Exercise: screening crystals that contain silicon for a chosen minimum direct gap

In this exercise I search 11 crystals that contain silicon for a minimum direct gap of 1.3 eV, within 0.1 eV, calculating one candidate at a time with PBE in the unnamed plane-wave code.

Before starting, I list the mean nearest-neighbour distance of the candidates, which earlier calculations have already provided.

<table>
<tr><th>candidate</th><th>mean nearest-neighbour distance (Å)</th></tr>
<tr><td>Si3N4 (P31c)</td><td>1.740</td></tr>
<tr><td>HfSi2N4 (I-42d)</td><td>1.797</td></tr>
<tr><td>Cs3La3Si2Cl4 (Cc)</td><td>3.072</td></tr>
<tr><td>HfSi7C8 (R3m)</td><td>1.913</td></tr>
<tr><td>SiSn3O8 (Pmmm)</td><td>1.968</td></tr>
<tr><td>ScInSiGeO7 (P1)</td><td>1.769</td></tr>
<tr><td>HfSi6C7 (R3m)</td><td>1.917</td></tr>
<tr><td>Si5GeN8 (Pm)</td><td>1.750</td></tr>
<tr><td>HfSi5C6 (Pm)</td><td>1.913</td></tr>
<tr><td>ZrHf2Si4SnO16 (Immm)</td><td>1.858</td></tr>
<tr><td>SiGe (R3m)</td><td>2.421</td></tr>
</table>

Among crystals that contain silicon, earlier results show that a larger mean nearest-neighbour distance mostly comes with a smaller minimum direct gap. So I use the mean nearest-neighbour distance to decide which candidate to try. For HfSi2N4, the first candidate, I get a minimum direct gap of 3.2 eV. I need a lower value, so I go to a crystal with a larger mean nearest-neighbour distance. For SiGe, with 2.421 Å, I get 0.7 eV. This is too low, so I take a crystal with a smaller mean nearest-neighbour distance next: HfSi6C7, whose mean nearest-neighbour distance is 1.917 Å. It gives 1.3 eV. I have found my crystal. HfSi6C7 comes to 1.3 eV, after three runs in total.